## Search among crystals of the CsCl type that contain copper for a given density

The task is to find, among 9 crystals of the CsCl type that contain copper, one with a density of 7.541 g/cm³ to within 0.300 g/cm³. Candidates are calculated one by one with r2SCAN in VASP.

The candidates and their known mean atomic masses are listed here.

| candidate | mean atomic mass (u) |
|---|---|
| ZrCu | 77.39 |
| YCu | 76.23 |
| HfCu | 121.02 |
| CuPd | 84.98 |
| CuSn | 91.13 |
| AlCu | 45.26 |
| TiCu | 55.71 |
| TaCu | 122.25 |
| ScCu | 54.25 |

The choice is guided by earlier results for crystals of the CsCl type that contain copper, in which a higher mean atomic mass is mostly accompanied by a higher density.

Starting with HfCu, one obtains 12.123 g/cm³. The value lies above the target, so ZrCu, whose mean atomic mass of 77.39 u is lower, is calculated next, giving 7.453 g/cm³. The result falls within the tolerance of the target, so this is the crystal being sought.